A crystal with an electron affinity of 3.718 eV within 0.030 eV is sought among 10 films that contain antimony. The calculations, performed one candidate at a time, employ LDA in SIESTA. The geometries used here were obtained from an earlier relaxation with PBE. The following table gives the band gap of the candidates, taken from previous calculations.

```
candidate,crystal structure,film,band gap (eV)
AlIn2Sb3(100),I-4m2,6.9 Å,0.192
Al4GaSb5(11-20),R3m,4.4 Å,1.413
InAlSb2(11-20),R3m,6.8 Å,0.224
SrTiNi2Sb2(11-20),R3m,4.3 Å,0.383
Al3GaSb3As(11-20),R3m,8.6 Å,0.843
AuGe2SbTe5(11-20),P3m1,4.2 Å,0.264
Al3GaSb4(11-20),R3m,4.4 Å,1.401
In5Sb2As3(100),Imm2,9.0 Å,0.727
AlIn2SbAs2(100),Imm2,4.4 Å,1.318
AlGaInSb3(11-20),P3m1,9.0 Å,0.769
```

Earlier results for films that contain antimony show that those with a larger band gap mostly have a smaller electron affinity. This tendency guides the choice of candidates. The initial candidate, AlIn2SbAs2(100), returns an electron affinity of 3.930 eV. The value lies above the target. The next candidate, Al4GaSb5(11-20), has a larger band gap of 1.413 eV and gives 3.715 eV. This identifies the crystal sought, and no further candidates need to be examined.